We want the pressure of Cu3N (Pm-3m) at 1.0 GPa, within 0.1 GPa, and need the biaxial strain in the plane normal to [111] that gets us there. Method: PBEsol, program: the unnamed code. The available settings are limited to -2.5, -2, -1.5, -1 and −0.5 %, and the answer must be sought among these.

First run at −1 %: 0.7 GPa. The value so far is too low. Since stretching a crystal lowers the pressure in it, the next run uses −2 %, which gives 1.4 GPa. Drawing a straight line through the last two points puts the target near −1.43 %. So next is −1.5 %: 1.0 GPa. Close enough to 1.0 GPa, so we're done.